Which of 11 crystals of four elements has a volume per atom of 12.29 Å³, within 0.80 Å³? To answer this, we calculate the volume per atom with PET-OMAD-S in UPET 0.3.1, one candidate at a time.

The table below gives the known mean atomic mass of each candidate.

| candidate | mean atomic mass (u) |
|---|---|
| GaInSbN (Pmc2_1) | 80 |
| Ga4Sb2AsP (Cm) | 79 |
| BeAg2SiS4 (C2) | 48 |
| ZrSi2GeO8 (C2/m) | 29 |
| Cs3RbPb4Br12 (Im-3m) | 114 |
| Ti5Mo2C3N4 (Imm2) | 37 |
| Zr8Mo4CN3 (P-3m1) | 73 |
| Rb2Ge2Br3Cl3 (P-4m2) | 66 |
| Al3Ga3AsN5 (Cm) | 36 |
| Al2Ga4P3N3 (P3m1) | 39 |
| Li2TaSbO6 (R-3) | 41 |

In earlier results for crystals of four elements, the mean atomic mass and the volume per atom have mostly risen together, so that a higher mean atomic mass usually means a larger volume per atom. We follow this pattern when choosing the next candidate.

Our first choice is Rb2Ge2Br3Cl3, and its volume per atom turns out to be 30.04 Å³.

This is too high, so a crystal with a lower mean atomic mass comes next: ZrSi2GeO8, with 29 u. It gives 9.41 Å³.

A linear estimate from the two most recent results suggests a mean atomic mass of roughly 34 u. The closest candidate left is Al3Ga3AsN5, at 36 u, which yields 12.51 Å³.

This crystal therefore meets the target, and the search stops after three runs.